At which share of Hf replaced by Ti does the maximum zone-centre vibration frequency of HfSe2 (P2_1/c) reach 279 cm⁻¹, within 2 cm⁻¹? We answer this with PBEsol calculations in the unnamed plane-wave code. Calculations are available only at 0, 25, 50, 75 and 100 %.

At 25 %, the initial calculation yields 252 cm⁻¹. With the result below the target and only one point available, a run at 0 % tests the direction. It returns 242 cm⁻¹.

The last two results, joined by a straight line, meet the target at roughly 92 %. At 100 %, the nearest setting, the calculation yields 287 cm⁻¹. Drawing a straight line through the last two results points to about 82 %. The run at 75 %, closest to this, gives 280 cm⁻¹. The search is complete after four runs, since this value matches the target within the tolerance.

The runs, in the order carried out, are collected in the following table.

| share replaced (%) | max. vibration at Γ (cm⁻¹) |
|---|---|
| 25 | 252 |
| 0 | 242 |
| 100 | 287 |
| 75 | 280 |